Finding the biaxial strain in the (10-10) plane that gives NaNbS2 (P6_3/mmc) a wanted minimum optical phonon frequency

For NaNbS2 (P6_3/mmc), the minimum optical phonon frequency is to be brought to 58.07 cm⁻¹, within 0.40 cm⁻¹, by choosing the biaxial strain in the (10-10) plane. Calculations with PBE in VASP at different settings settle the question. Calculations are available only at -3.6, -2.4, -1.2 and 0 %, so the answer has to be chosen from among these settings.

At 0 %, the first run gives a value of 51.90 cm⁻¹. We started at one end of the available settings, and the value there is too low. Only the settings on the opposite side can help, so the next run uses −1.2 % and yields 55.15 cm⁻¹. A straight line through the last two runs reaches the target at about −2.3 %. The nearest available setting is −2.4 %, which gives 58.05 cm⁻¹. With this result inside the tolerance, the search is finished.